### Choosing from crystals with the spinel structure on the basis of transverse speed of sound

The 15 crystals with the spinel structure considered here are calculated one at a time with PET-OMat-S in UPET, until one gives a transverse speed of sound of 2.6 km/s within 0.1 km/s.

For all candidates the mean atomic mass is available in advance:

```
candidate	mean atomic mass (u)
In2NiS4	59.5
ZnCo2Te4	99.1
ZnIn2S4	60.5
In2FeS4	59.1
TiNi2O4	32.7
ZnCr2Te4	97.1
SiSn2O4	47.1
AlCd2O4	45.1
Ga2FeO4	37.0
Cr2NiSe4	68.4
ZnAl2O4	26.2
Sc2FeSe4	65.9
Mg2SnO4	33.0
MgAl2O4	20.3
Mg2TiO4	22.9
```

Among crystals with the spinel structure, a higher mean atomic mass has mostly gone with a lower transverse speed of sound in earlier results, and the choice is guided by this.

ZnAl2O4 is taken first. Its transverse speed of sound is 4.9 km/s.

With the result above the target, Cr2NiSe4 follows, having a mean atomic mass of 68.4 u, which is higher. Its result is 1.8 km/s.

From the last two results, a linear estimate suggests a mean atomic mass of about 57.5 u. The remaining candidate nearest to this is In2FeS4 (59.1 u), giving 2.6 km/s.

The result falls within the tolerance of the target, so this is the crystal being sought.